This search determines the strain along [010] under uniaxial stress that gives Na2PHO4 (P2_1) a uniaxial stress of 0.592 GPa within 0.060 GPa. Each run is a PBEsol calculation in VASP. The available settings are limited to -1, -0.5, +0.5 and +1 %.

A first run at -1 % yields -0.644 GPa. So far the result is too low. It is known that more stretching needs more tensile stress. This points to -0.5 % as the next setting, and it gives -0.311 GPa. The last two runs define a straight line that meets the target at about +0.86 %. Running at the nearest available setting, +1 %, gives 0.596 GPa. The value falls inside the tolerance, which ends the search.

The following table gives every run described above, in chronological order.

```
strain (%),uniaxial stress (GPa)
-1,-0.644
-0.5,-0.311
1,0.596
```